Goal: one of 13 crystals that contain potassium with a minimum direct gap of 4.068 eV, within 0.200 eV. Candidates are calculated singly with PBEsol in GPAW.

The volume per atom of each candidate is known from earlier calculations and is listed below.

| candidate | structure | volume per atom (Å³) |
|---|---|---|
| CsKGeH6O6 | R3 | 10.778 |
| KNa4LiSb2 | R-3m | 29.492 |
| KGaF4 | I-4m2 | 15.925 |
| KAl2TlCl8 | Cmmm | 25.517 |
| K2MgC2O6 | R-3m | 11.969 |
| K2AuCl3 | P-3m1 | 26.046 |
| KLiZnTe2 | I-4m2 | 27.596 |
| KZnSb | P6_3mc | 34.134 |
| K2CuP | Cmcm | 25.384 |
| KScTi2O6 | Pmm2 | 12.292 |
| KCu3S2 | C2/m | 17.296 |
| Cs2KInI6 | Fm-3m | 46.829 |
| KAlF4 | I-4m2 | 15.414 |

Earlier results for crystals that contain potassium show that those with a larger volume per atom mostly have a smaller value of minimum direct gap. I use this to choose the next candidate.

The first candidate is K2AuCl3, with a minimum direct gap of 1.350 eV. Below the target. A crystal with a smaller volume per atom comes next, K2MgC2O6 with 11.969 Å³, giving 4.066 eV. This crystal meets the target, and I end the search.